Here the search runs over crystals, not settings: 8 crystals of space group P-4m2 that contain nitrogen, each calculated in turn with MACE-MPA-0 in MACE, until one has a maximum zone-centre phonon frequency without LO shift of 607.31 cm⁻¹ within 10.00 cm⁻¹. From earlier calculations we already know the bulk modulus for each candidate:

| candidate | bulk modulus (GPa) |
|---|---|
| Al2PN | 126.5 |
| Y2AlInN4 | 126.5 |
| Ga3BP2N2 | 92.9 |
| In2PN | 76.9 |
| AlInB2N4 | 221.9 |
| VAlN2 | 154.9 |
| RbScFeN2 | 39.1 |
| Ga2PN | 80.0 |

Among crystals of space group P-4m2 that contain nitrogen, a higher bulk modulus mostly goes with a higher maximum zone-centre phonon frequency without LO shift, according to earlier results. This helps us choose.

The calculation for Al2PN, the first candidate, gives 532.33 cm⁻¹. That is too low, so the next crystal should have a higher bulk modulus: VAlN2, with 154.9 GPa. It gives 602.28 cm⁻¹. So this is the crystal we wanted, found after two runs.